For Al (I4/mmm), the share of Al replaced by Ru is varied until the lattice parameter c equals 4.03 Å within 0.01 Å. Each run uses r2SCAN+SOC in the unnamed code. Only the settings 0, 1.56, 3.12 and 6.25 % are accessible to the calculations.

The first run, at 3.12 %, gives 3.96 Å. The value is too low. With a single run the direction is unknown, so a second run follows at 0 %, giving 4.03 Å. That lies within the tolerance, so no further run is needed. Total: two runs.